# Locating the strain along [110] under uniaxial stress that yields a desired transverse strain for ScInN2 (P4/mmm)

At which strain along [110] under uniaxial stress does the transverse strain of ScInN2 (P4/mmm) reach 0.14 %, within 0.03 %? We answer this with LAK calculations in VASP 6.6.1. No setting other than -1, -0.5, +0.5 and +1 % can be sampled.

The search begins at +1 %, with a result of -0.29 %.

The value obtained so far is too low. It is known that a crystal that is stretched in one direction usually shrinks across it, so the search moves to -0.5 % and obtains 0.13 %.

This value falls inside the tolerance, which concludes the search.